# Which of the crystals that contain magnesium has the effective hole mass we need

I went looking among 8 crystals that contain magnesium for one with an effective hole mass of 0.375 mₑ (tolerance 0.070 mₑ), running VASP with PBEsol on one candidate after another. For each candidate, the minimum direct gap is known from calculations done before:

| candidate | minimum direct gap (eV) |
|---|---|
| MgSe2O5 (C2/c) | 3.48 |
| Mg3Zn3Cd2Te8 (Cmm2) | 1.39 |
| MgZn3Te4 (P3m1) | 1.27 |
| Mg4H7F (Amm2) | 4.56 |
| MgAl2C2 (P-3m1) | 2.93 |
| MgSc2O4 (I4/mmm) | 3.08 |
| Mg4ZnO5 (I4/mmm) | 3.61 |
| Mg7ZnO8 (P2/m) | 3.75 |

Earlier results for crystals that contain magnesium show that those with a larger minimum direct gap mostly have a larger effective hole mass, so I used that to guide my choice. I started with MgZn3Te4, whose effective hole mass came out at 0.247 mₑ. As the last result was too low, the search moved to a larger minimum direct gap and took Mg3Zn3Cd2Te8 (1.39 eV), giving 0.263 mₑ. That was too low. I tried MgAl2C2 next, with a minimum direct gap of 2.93 eV, which is larger, and found 0.607 mₑ. In short, the search is over and nothing matched. The rule behind the search, together with what I have seen so far, puts the wanted minimum direct gap between 1.39 eV and 2.93 eV. Not one of the candidates left to try lies between those values. Across three runs, the closest I came was Mg3Zn3Cd2Te8, at 0.263 mₑ.